To find which of 10 crystals of the Cu3Au type reached an elastic constant C11 of 141.42 GPa, within 10.00 GPa, candidates were calculated singly with r2SCAN in VASP 6.6.1.

Below are the candidates together with their volume per atom, as found in earlier calculations.

| candidate | volume per atom (Å³) |
|---|---|
| Co3Ni | 10.701 |
| CaPb3 | 29.843 |
| Mg3P | 18.625 |
| Mn3Si | 12.578 |
| ZrPt3 | 16.296 |
| AlFe3 | 12.060 |
| TaAg3 | 17.643 |
| SrCa3 | 46.502 |
| AuRh3 | 14.677 |
| MnNi3 | 11.197 |

The choice of candidates drew on a pattern seen earlier in crystals of the Cu3Au type: where the volume per atom was larger, the elastic constant C11 was mostly lower.

The first candidate was Co3Ni, with an elastic constant C11 of 260.22 GPa.

Too high, and the search moved to a larger volume per atom, choosing Mg3P (18.625 Å³), which gave 70.43 GPa.

A linear estimate from the last two results pointed to a volume per atom of roughly 15.661 Å³. The closest candidate left was ZrPt3 (16.296 Å³), which gave 366.92 GPa.

Joining the last two results with a straight line suggested a volume per atom near 18.067 Å³. TaAg3, at 17.643 Å³, was the nearest remaining choice and gave 131.64 GPa.

This settled it: TaAg3 reached 131.64 GPa, meeting the target of 141.42 GPa after four runs.